The question for ZrHf2Se5S (Cm) is at which share of Se replaced by Te its lattice parameter a reaches 19.33 Å, within 0.04 Å. We are answering it with rev-vdW-DF2 calculations in VASP 6.6.1. We can carry out the calculations at 0, 20, 60, 80 and 100 %, and at no other settings.

We started at 20 % and got 19.53 Å. Since the value is too high and one run can't show the direction, we checked 60 % as well, which gives 19.79 Å. That step went the wrong way, so we crossed to the other side, at 0 %. It gives 19.35 Å. The target is reached at 0 %, with a result of 19.35 Å. In all, the search needed three runs.